We search for the thickness of a film with (11-20) faces that brings the work function of TaPbSe2 (P-6m2) to 4.28 eV within 0.02 eV, using PW91 in VASP. A prior PBEsol relaxation fixes the structures used here. We can run calculations only at 3.4, 5.1, 6.8 and 8.5 Å.

A first calculation at 8.5 Å returns 4.15 eV. The first run takes the outermost setting and undershoots the target. With settings available on one side only, 6.8 Å comes next and produces 4.27 eV. That result meets the tolerance, and the search ends after two runs.